Among 12 crystals of space group Imm2, one with a volume per atom of 34.3 Å³ to within 0.9 Å³ was sought. Candidates were calculated one at a time with PBEsol in Quantum ESPRESSO. For each candidate, the known mean atomic mass is given in the following table.

```
candidate    mean atomic mass (u)
In2BSb3                       101
Al2BAs3                        48
AlB2N3                         15
AlB2P2N                        21
TaSi2Ge2C                      66
ScAl2GaO6                      26
CdHg2Te3                      149
In3Sb2P                       103
Cd2MoC2                        69
Al2GaSb3                       81
HfNb2CN2                       67
ZnCd2Hg2Se5                   109
```

Among crystals of space group Imm2, a higher mean atomic mass has mostly gone with a larger volume per atom in earlier results, and the choice of candidates follows this trend.

The first candidate is In3Sb2P, with a calculated volume per atom of 31.2 Å³. Since the value falls short, a candidate with a higher mean atomic mass comes next. That is ZnCd2Hg2Se5 (109 u), which gives 27.2 Å³. With ZnCd2Hg2Se5, the result departs from the target instead of approaching it, so the mean atomic mass cannot be the only factor. Since the value is below the target, the next choice is CdHg2Te3, whose mean atomic mass is higher at 149 u. The result is 34.6 Å³. This matches 34.3 Å³ within the tolerance, and the search ends with this crystal.